**Finding a crystal with a given minimum direct gap among crystals that contain tin**

Which of 11 crystals that contain tin has a minimum direct gap of 2.05 eV, within 0.07 eV? To answer this, the minimum direct gap of one candidate after another is calculated with WC in SIESTA. The calculations start from structures that had previously been relaxed with PBE.

For all candidates, the mean atomic mass is known in advance, as shown below.

```
candidate    structure  mean atomic mass (u)
GeSnO4          I4_1/a                 42.56
HfSi3GeSnN8         Pm                 40.44
Mg2SiSnN4          I-4                 31.43
Zn2CdSnO4         Amm2                 53.23
SnPS3           P2_1/c                 49.17
BaTi2SnO6         P4mm                 44.78
Si4SnC5            R3m                 29.11
HfTiNi2Sn2      Pmn2_1                 96.86
ZnSnO3            C2/m                 46.42
Ba2TiSnO6       P4/mmm                 53.72
ZrHfSn2O8         C2/m                 52.93
```

Earlier results for crystals that contain tin show that those with a higher mean atomic mass mostly have a smaller minimum direct gap. This trend guides the choice of the next candidate.

For HfTiNi2Sn2, the first candidate, the result is 0.44 eV. To raise the value toward the target, we move to a lower mean atomic mass with Zn2CdSnO4, whose mean atomic mass is 53.23 u. Its result is 1.14 eV. The result lies below the target, so the next choice is Si4SnC5, with a lower mean atomic mass of 29.11 u. This gives 2.56 eV. A straight line through the last two results puts the target at a mean atomic mass of about 37.77 u. Of the crystals left, HfSi3GeSnN8 comes nearest (40.44 u), and it gives 2.01 eV. This crystal meets the requirement, and the search is complete after four runs.